Screening of crystals that contain tungsten for a chosen formation energy

Using VASP with r2SCAN, formation energy is calculated candidate by candidate to find which of 10 crystals that contain tungsten reaches -2.15 eV/atom within 0.07 eV/atom.

Previously calculated values of the mean nearest-neighbour distance for all candidates are collected in the table that follows.

```
candidate,structure,mean nearest-neighbour distance (Å)
Nb3W2Mo2,Fmm2,2.743
Ir3W,P6_3/mmc,2.718
TaNbW2Si5,Cm,2.566
Zr2WN3,P-3m1,2.234
Zr3WN4,Pm-3m,2.260
CrWO6,P4/mmm,1.837
Ni8W,I4/mmm,2.480
Ta5W3,Cmm2,2.759
WMoO6,P4/nmm,1.810
TaWMo2As4,Pmm2,2.560
```

The choice of candidates relies on a trend from earlier results for crystals that contain tungsten: a larger mean nearest-neighbour distance mostly goes with a higher formation energy. For Ni8W, the first candidate, the calculated formation energy is -0.01 eV/atom. Next is WMoO6, whose mean nearest-neighbour distance of 1.810 Å is smaller. Its result is -2.19 eV/atom. Since this agrees with the target of -2.15 eV/atom, the search ends with this crystal.